We sought the crystal among 9 crystals of three elements whose volume per atom is 11.82 Å³, within 0.40 Å³. The volume per atom was calculated for one candidate at a time with PET-OMat-S in UPET 0.3.1.

For all candidates, the mean atomic mass is known in advance, as listed below.

```
candidate         structure  mean atomic mass (u)
CoW2Si                F-43m                 113.7
In3Au4Sn               Pmm2                 156.4
ZrSnO3     cubic perovskite                  51.6
EuCoGe3                I4mm                  85.8
In2CoNi              P4/mmm                  86.8
CuAgCl2                P3m1                  60.6
TiNb2N3              P4/mmm                  45.9
CaRh2O6               P-31m                  38.0
MnNi2Si               Pm-3m                  50.1
```

The search is guided by a trend seen in earlier results for crystals of three elements. In these, a higher mean atomic mass is mostly accompanied by a larger volume per atom.

The first candidate was In2CoNi, with a volume per atom of 15.48 Å³. To lower the result, the next candidate needed a lower mean atomic mass. ZrSnO3, with 51.6 u, gave 14.53 Å³. With the result above the target, we turned to TiNb2N3, whose mean atomic mass of 45.9 u is lower. It yielded 10.63 Å³. The value was too low. The next candidate, MnNi2Si, has a higher mean atomic mass of 50.1 u, and it gave 11.65 Å³. It is therefore the crystal that was looked for. The search required four runs.